Among 11 crystals that contain tantalum, I look for one with a bulk modulus of 120.4 GPa, within 5.0 GPa, calculating one candidate at a time with PET-MAD-S 1.6 in UPET 0.3.1. We already have the formation energy for every candidate from earlier calculations. They are:

| candidate | formation energy (eV/atom) |
|---|---|
| TaPtMo2 (P4_2/mmc) | -0.225 |
| HfTaC2 (P4/mmm) | -0.933 |
| TiTaAl6 (C2/m) | -0.413 |
| TaRuN2 (P3m1) | -0.415 |
| Ta3NbC2 (C2/m) | -0.698 |
| Ti2TaGe6 (C222) | -0.333 |
| ScTaC2 (R-3m) | -0.841 |
| Zr3Ta3Sn2 (Pmm2) | -0.211 |
| TaNb6N7 (R-3m) | -1.119 |
| Ta5MoC6 (P-3m1) | -0.596 |
| TaNb2 (cubic Laves) | 0.134 |

Among crystals that contain tantalum, a higher formation energy mostly goes with a lower bulk modulus, according to earlier results. That guides which candidate I try.

I start with HfTaC2, which gives 241.0 GPa. The value is too high. Next is Zr3Ta3Sn2, with a higher formation energy of -0.211 eV/atom, and it gives 124.0 GPa. That is within the tolerance, so this is the crystal the search was for.